Among 12 crystals of space group R3m, a band gap of 1.31 eV (tolerance 0.10 eV) is sought. Each candidate is calculated in turn with HSE03 using the unnamed plane-wave code. The structures used here come from an earlier relaxation with PBE. The table below lists the mean atomic mass already known for each candidate.

```
candidate    mean atomic mass (u)
Mg2ZnCdO4                   36.30
Ga3InSb4                   101.38
Al2In3As5                   77.30
Ga5As2P3                    59.14
ZnBe3Te3S                   63.41
AlInP2                      50.94
InB3Sb4                     79.29
Sn4PbTe2S3                 103.34
Sc3AlGaN5                   30.16
Ga4P3N                      48.23
NaLiMgMn3O8                 24.79
SnC                         65.36
```

Earlier results for crystals of space group R3m show that those with a higher mean atomic mass mostly have a smaller band gap. This guides the choice. First calculated: Ga5As2P3, at 1.58 eV. Too high. The next choice is SnC, whose mean atomic mass is higher at 65.36 u. It yields 1.30 eV. This crystal meets the criterion, so no further candidates are checked.